Calculations with r2SCAN in VASP are used to find the pressure at which the lattice parameter c of LaScAl2O6 (P4/mmm) equals 7.311 Å to within 0.006 Å. Only 0, 3, 6 and 9 GPa are available as settings for the runs.

Run 1 at 6 GPa: 7.327 Å.

The result so far is too high, and pressure usually shortens the lattice parameters. On that basis the search continues with 9 GPa, which returns 7.296 Å.

Neither 6 GPa nor 9 GPa gives a result within tolerance, although the target of 7.311 Å lies between them and no setting exists in between. The better of the two is 9 GPa, at 7.296 Å. A linear estimate places the target at approximately 7.5 GPa.